This section follows a search through 9 crystals that contain selenium for a maximum zone-centre phonon frequency without LO shift of 407.4 cm⁻¹, with a tolerance of 9.0 cm⁻¹, where each candidate was calculated in turn with MACE-MPA-0+D3(BJ) in MACE. The following table gathers the mean nearest-neighbour distance of the candidates, taken from earlier calculations.

```
candidate	structure	mean nearest-neighbour distance (Å)
W3Se2S4	Cm	2.4347
BiSb3Te5Se	R3m	3.0255
Ga3Te2Se	Cm	2.5115
ZnSe	zinc blende	2.4567
Cu2Bi2SeSO2	P4mm	2.3558
GeSnSe4	C2/m	2.6057
Cu2HgSiSe4	I-4	2.3845
BiSb3Se6	Cm	2.8314
Sb4Te5Se	P2/m	3.0072
```

Earlier results for crystals that contain selenium show that those with a larger mean nearest-neighbour distance mostly have a lower maximum zone-centre phonon frequency without LO shift, and this guided the choice of candidates.

Starting with GeSnSe4, the calculation yields 216.2 cm⁻¹. To raise the value, the search moves to a smaller mean nearest-neighbour distance and takes Cu2Bi2SeSO2 (2.3558 Å), which gives 415.7 cm⁻¹. This is the crystal that was sought, and the search ends here.